**Picking from crystals that contain rubidium a crystal with the right Debye temperature**

I looked for one of 11 crystals that contain rubidium with a Debye temperature of 299 K within 20 K, calculating the candidates one by one with PET-OMat-S in UPET.

Here are the volumes per atom of the candidates, as known from previous calculations:

```
candidate   structure  volume per atom (Å³)
Rb2GaTlCl6     P4/mmm                  31.5
CsRbBr8            Pc                  41.5
RbKCd2F6        Fm-3m                  18.1
Rb2WI6          Fm-3m                  43.7
RbLaV2O6        Fm-3m                  12.1
RbCd6Au4        P-6m2                  23.9
Rb2WBr6         Fm-3m                  35.2
RbBiP2Se6        P2_1                  30.7
Rb2WCl6         Fm-3m                  30.1
CsRb3Ga4S8         C2                  31.2
RbRu2O6         Fd-3m                  14.6
```

I chose candidates with one trend in mind: in earlier results for crystals that contain rubidium, those with a larger volume per atom tend to have a lower Debye temperature.

CsRbBr8 was calculated first and gave a Debye temperature of 77 K. With the result too low, I turned to Rb2WCl6, which has a smaller volume per atom (30.1 Å³), and obtained 129 K. That is too low, so the next candidate had a smaller volume per atom: RbKCd2F6, at 18.1 Å³. It gave 288 K. This crystal fits the target, so no further candidates needed checking.